## Matching a target volume per atom within a set of crystals that contain oxygen

The task: find, among 15 crystals that contain oxygen, one with a volume per atom of 21.607 Å³, to within 0.700 Å³. Each candidate is calculated separately with r2SCAN in the unnamed code.

Known in advance: the mean atomic mass of each candidate. Here it is:

| candidate | mean atomic mass (u) |
|---|---|
| Ba2Cu2O3 (C2/m) | 64.2 |
| NbO2 (Pbca) | 41.6 |
| Li2VBiO6 (P4/m) | 37.0 |
| V2In4O7 (P-3m1) | 51.8 |
| Sr2Ca2BiSbO (I4mm) | 86.0 |
| CdO (R3m) | 64.2 |
| Zr2TiO6 (Immm) | 36.3 |
| Na2PbO2 (P2_12_12_1) | 57.0 |
| Hf3GeO8 (P312) | 61.3 |
| Cd2SeO (P-4m2) | 79.9 |
| HfTi3O8 (Immm) | 37.5 |
| ReMoO6 (P2/m) | 47.3 |
| TaNbW2O8 (Pm) | 64.1 |
| NbPO4 (Cmmm) | 31.3 |
| ScAl2InO6 (Cm) | 31.0 |

In crystals that contain oxygen, mean atomic mass and volume per atom mostly rise together: a higher mean atomic mass goes with a larger volume per atom. Earlier results show this, and we use it here.

First candidate: NbO2. Result: 10.771 Å³.

Since the result is too low, we choose a crystal with a higher mean atomic mass. This is Cd2SeO, at 79.9 u. Its result is 21.248 Å³.

The result is within the tolerance of the target. We have found the crystal.